Screening point defects in crystals that contain mercury for a specified change in volume per atom

Among 10 point defects in crystals that contain mercury, one with a change in volume per atom of 1.43 %, within 0.10 %, was to be found. Candidates were calculated one at a time with MACE-MPA-0 in MACE 0.3.16.

Earlier calculations have already provided the distance to the site's neighbours of every candidate. These values are listed here:

| candidate | crystal structure | defect | mean distance to neighbours (Å) |
|---|---|---|---|
| Mg2Zn2HgTe5 | R3m | Li-doped, cell of 30 atoms | 2.74 |
| K4HgP2 | R-3m | 25% Ba, +0.8% biaxial strain in the (0001) plane | 3.64 |
| MgHg2Te2S | P3m1 | Ga-doped, cell of 24 atoms | 2.33 |
| Hg2TeS | R3m | Sb-doped, cell of 28 atoms | 2.82 |
| HgGeO3 | R32 | N-doped, cell of 30 atoms | 2.01 |
| ZnHgTeSe | Pmm2 | 12.5% I | 3.03 |
| MgHgTeSe | R3m | Sb-doped, cell of 28 atoms | 2.80 |
| Zn5Hg3S8 | P3m1 | Pb-doped, cell of 48 atoms | 2.77 |
| MgHgS2 | P-4m2 | Al-doped, cell of 32 atoms | 2.30 |
| Cd3Hg3Te4S2 | Pm | P-doped, cell of 24 atoms | 2.51 |

For point defects in crystals that contain mercury, a larger distance to the site's neighbours has been found in earlier results to go mostly with a larger change in volume per atom. The choice was guided by this.

For P-doped Cd3Hg3Te4S2, the first candidate, the change in volume per atom came out as -3.05 %.

Too low, so the search moved to a larger distance to the site's neighbours, choosing K4HgP2 with 25% Ba at 3.64 Å. It gave 3.61 %.

To bring the result down, ZnHgTeSe with 12.5% I was taken next, as its distance to the site's neighbours of 3.03 Å is smaller. It gave 1.49 %.

With this value the target of 1.43 % is reached within the tolerance, and this crystal was taken as the answer after three runs.